## The lattice parameter a of crystals with the spinel structure and the search for a match

Which of 11 crystals with the spinel structure has a lattice parameter a of 11.335 Å, within 0.100 Å? We calculate the lattice parameter a for one candidate at a time, with r2SCAN in VASP. For each candidate, the table shows its known mean atomic mass.

```
candidate	mean atomic mass (u)
HgAl2Se4	81.49
In2CdS4	67.18
Cr2FeTe4	95.75
Ga2CdS4	54.30
LiCu2F4	30.00
MgGa2O4	32.54
CuRh2O4	47.62
K2MoO4	34.02
CaCo2Se4	67.69
Al2CdS4	42.09
ZnAl2Se4	62.18
```

A rule of thumb guides the next pick. In earlier results for crystals with the spinel structure, those with a higher mean atomic mass mostly have a larger lattice parameter a.

LiCu2F4 comes first. It gives 8.578 Å. To bring the value up, we need a higher mean atomic mass. Cr2FeTe4 has 95.75 u and gives 11.341 Å. This crystal is the one that was sought, and the search stops.